Here we're looking for the strain along [0001] under uniaxial stress that gives LuYAl2O6 (P-3m1) a volume per atom of 11.514 Å³, within 0.005 Å³. The calculations are done with PBEsol in VASP 6.6.1. We can only run it at 0, +1.2, +2.4 and +3.6 %, so those are the settings to pick from.

The first run, at 0 %, gives 11.483 Å³.

So far the result is too low. The physics helps here: stretching a crystal usually gives it more volume. Following that, we pick +1.2 %, which comes out at 11.517 Å³. This is close enough to 11.514 Å³, within the tolerance, so the search is done after two runs.